We search 10 crystals that contain sulfur for a formation energy of -0.6055 eV/atom within 0.0500 eV/atom, running PBE in VASP for one candidate after another.

Known values of the mean atomic mass for the candidates:

```
candidate,mean atomic mass (u)
Dy3AlCoS7 (P6_3),66
Pr2FeS4 (R-3m),67
Pb6Te3Se2S (C2/m),151
InTlCu2S4 (I-4),72
Zn2BeHgS4 (P3m1),59
Hg2PbSe2S (P-3m1),133
ScSnSbS4 (I-4m2),59
ZnHgTeS (P3m1),106
SnS2 (Fd-3m),61
TiSnSO2 (P4/mmm),46
```

Among crystals that contain sulfur, a higher mean atomic mass has mostly gone with a higher formation energy in earlier results. The search uses this to pick candidates.

Starting with InTlCu2S4, we obtain a formation energy of -0.3534 eV/atom. Since the value is too high, we choose Zn2BeHgS4, whose mean atomic mass is lower at 59 u. The result is -0.6058 eV/atom. This crystal matches the target of -0.6055 eV/atom, and the search ends after two runs.